Which of 12 single layers has an electron affinity of 5.3 eV, within 0.1 eV? We calculate the electron affinity with PW91 in VASP, one candidate at a time.

From earlier calculations, the candidates have the following band gaps:

| candidate | band gap (eV) |
|---|---|
| AuBr | 2.097 |
| HfSe2 | 0.637 |
| GeSn3O4 | 2.642 |
| PbBrCl | 2.861 |
| GaInS2 | 1.870 |
| AuI | 2.156 |
| GaInSe2 | 1.489 |
| GaInTe2 | 1.325 |
| MoTe2 | 1.065 |
| SnTeSe | 0.000 |
| HfO2 | 4.894 |
| PbBr2 | 2.720 |

For single layers, earlier results link a larger band gap to a smaller electron affinity in most cases. The search uses this to pick candidates.

The search begins with GaInS2, whose electron affinity is 4.5 eV.

That is too low, so the next candidate has a smaller band gap: HfSe2, at 0.637 eV. It gives 5.0 eV.

Since the value is too low, we choose SnTeSe, whose band gap is smaller at 0.000 eV. Its result is 5.2 eV.

That is within the tolerance, so this crystal is the one sought. The search stops here.